## Finding the biaxial strain in the (100) plane that gives Ga3AsN2 (I-4m2) a wanted mean nearest-neighbour distance

The task: find the biaxial strain in the (100) plane at which Ga3AsN2 (I-4m2) has a mean nearest-neighbour distance of 2.06 Å, to within 0.01 Å. Each run is a PBE calculation in SIESTA 5.4.2. The choice is limited to -4.5, -3, -1.5 and 0 %, the only settings at which runs can be made.

A first run at 0 % gives 2.11 Å. Because stretching a crystal usually moves its atoms apart, a value that is too high points to −1.5 %. That run gives 2.09 Å.

Closer, but not there yet, so the next run goes on to −3 %: 2.08 Å. The step helped but was too short. Continuing to −4.5 % gives 2.06 Å. That is close enough to 2.06 Å, so we stop.